The aim is to find the strain along [010] under uniaxial stress that gives FePI (Pmn2_1) a minimum direct gap of 0.688 eV, to within 0.008 eV. We run calculations with PBEsol in VASP to find it. The runs are limited to -2, -1, 0, +1 and +2 %.

The first result, at −2 %, is 0.790 eV. The search started at one end of the range, and the result was too high. That leaves only the settings on one side. I chose −1 % for the next run. The result was 0.786 eV. We moved in the right direction but did not reach the target. So we continue to 0 %. The result is 0.752 eV. We draw a straight line through the last two results. It meets the target at about +1.9 %. So we run at +2 %, the closest available setting, and get 0.623 eV. The last two runs give a linear estimate of about +1.0 %. The nearest available setting is +1 %. It gives 0.690 eV. This is within the tolerance, and the search is finished.